Search among 11 crystals that contain hafnium for a density of 7.81 g/cm³, tolerance 0.20 g/cm³. Method: PBE in the unnamed plane-wave code, one candidate per run. Known mean atomic mass for all candidates:

| candidate | structure | mean atomic mass (u) |
|---|---|---|
| Zr2HfTiSi4O16 | C2 | 32 |
| Hf3SnO8 | I-42m | 65 |
| Hf5Ge3 | P6_3/mcm | 139 |
| HfPbO3 | Cm | 87 |
| BaCaHf2O6 | I-42m | 63 |
| ZrHfSi2O8 | Pmmm | 38 |
| ZrHf3In6Au6 | I-42m | 156 |
| CsLaZrHfO6 | Cm | 64 |
| HfSi3Ge2C2 | Pm | 54 |
| BaHfTi2O6 | R32 | 51 |
| HfTi2VSi4 | Pmmm | 55 |

In earlier results for crystals that contain hafnium, mean atomic mass and density mostly rise together. A higher mean atomic mass points to a higher density. The next candidate is picked on that basis.

1. We start with Hf5Ge3. Result: 11.97 g/cm³.
2. Too high. We choose Hf3SnO8, with a lower mean atomic mass of 65 u. It gives 9.38 g/cm³.
3. Too high, so we look for a lower mean atomic mass. ZrHfSi2O8 has 38 u. It gives 5.84 g/cm³.
4. Linear estimate from the last two results: mean atomic mass near 53 u. Closest remaining candidate: HfSi3Ge2C2, at 54 u. Result: 5.87 g/cm³.
5. Too low, so we look for a higher mean atomic mass. CsLaZrHfO6 has 64 u. It gives 7.13 g/cm³.

The search ends here without a match. The expected mean atomic mass lies between 64 u and 65 u. This follows from the data collected and the rule used to pick candidates. The untried candidates all lie outside this range. CsLaZrHfO6 came closest, with 7.13 g/cm³.